The task: find the biaxial strain in the (0001) plane that gives Si4SnC5 (R3m) a density of 3.957 g/cm³, within 0.010 g/cm³. We use GFN1-xTB in tblite. Only the settings 0, +1.5, +3 and +4.5 % are available for a run, and the search stays within them.

Starting at 0 %, we find 4.149 g/cm³. At this point the value is too high. The next run uses +1.5 %, because stretching a crystal usually lowers its density, and it gives 4.050 g/cm³. A linear estimate gives about +2.9 %. Since +3 % is the nearest available setting, we run it and get 3.952 g/cm³. That is close enough to the target of 3.957 g/cm³, and the search ends here.